Question: which biaxial strain in the (110) plane brings the strain normal to the plane of GaInSe2 (I4/mcm) to 1.1 %, within 0.1 %? Method: PET-OMat-S in UPET 0.3.1. The settings that can be computed are -1.5, -0.75, +0.75 and +1.5 %.

The first calculation is done at +0.75 %. It gives -0.5 %. The last result was too low. The choice of the next setting follows from the fact that a crystal that is stretched in a plane usually gets thinner across it. That setting is -1.5 %. It yields 1.1 %. The result meets the target within the tolerance. No further runs are needed.